# Which of the crystals of space group Cm comes closest to a target band gap?

Which of 13 crystals of space group Cm has a band gap of 5.82 eV, within 0.20 eV? The band gap is calculated with HSE06 in VASP 6.6.1, one candidate at a time. The crystal structures used here had been relaxed beforehand with PBE. The mean atomic mass is already known for every candidate, as listed below.

| candidate | mean atomic mass (u) |
|---|---|
| Ga2In3Sb2P3 | 82.03 |
| ScGaO3 | 32.54 |
| Zn3TeSeS | 72.46 |
| YScAlInN4 | 41.46 |
| Ge2Sb2Te5 | 114.09 |
| YAl3P2N2 | 32.48 |
| MgH4BrClO2 | 19.52 |
| Si5Ge8Sn3 | 67.35 |
| Ge2Sn2Te3Se | 105.56 |
| Ge2BiSbTe5 | 123.78 |
| Ba2SrTi4PbO12 | 47.65 |
| Sc2Al3GaN6 | 27.05 |
| FeRuBi2O6 | 67.09 |

Since earlier results for crystals of space group Cm show the band gap mostly falling as the mean atomic mass rises, we choose candidates with this in mind.

The first candidate is Si5Ge8Sn3, and its band gap comes out as 0.63 eV.

Since the value is too low, we look for a lower mean atomic mass. MgH4BrClO2, at 19.52 u, gives 5.70 eV.

The result fits the target of 5.82 eV, so this is the crystal we wanted. In all, the search took two runs.